Calculations with CHGNet 0.3.0 in the chgnet package were run to find the pressure that brought the maximum zone-centre phonon frequency without LO shift of MnAu2 (I4/mmm) to 183.13 cm⁻¹ within 3.00 cm⁻¹. Only the settings 0, 5, 10 and 15 GPa were available for runs.

Run one was done at 0 GPa and gave 129.71 cm⁻¹. The initial setting was at one end of the range, and the result was too low. All remaining candidates lay on one side of it. The next run used 10 GPa and gave 159.29 cm⁻¹.

A linear estimate from the last two results put the target at about 18.1 GPa. The run was made at 15 GPa, the closest setting, and gave 182.70 cm⁻¹. The result met the target of 183.13 cm⁻¹ within the tolerance, so no further runs were made.